**Volume per atom of CaZn2CdO4 (Amm2) as a function of biaxial strain in the (010) plane**

We search for the biaxial strain in the (010) plane that brings the volume per atom of CaZn2CdO4 (Amm2) to 14.86 Å³. The tolerance is 0.02 Å³. All runs use vdW-DF-C09 in SIESTA. Calculations can be done for -1.5, 0, +1.5 and +3 % and for no other setting.

The search begins with a run at 0 %, which gives 14.60 Å³.

The value so far is too low. We know that stretching a crystal usually gives it more volume. This points to +3 % as the next setting. It gives 14.85 Å³.

This result meets the target. The search stops after two runs.